The task is to find the share of S replaced by Se that brings the static permittivity of In2S3 (Cc) to 13.2, within 0.1. Each run is a calculation with r2SCAN in the unnamed code. Calculations are available only at the following settings: 33.3, 66.7, 83.3 and 100 %.

The first run, at 66.7 %, gives 12.3. The value is too low, but one run gives no direction. A further run at 33.3 % is needed. It yields 11.7.

The last step went the wrong way. The next run is at 100 %, on the other side. It gives 13.2. This is within the tolerance. No further run is needed.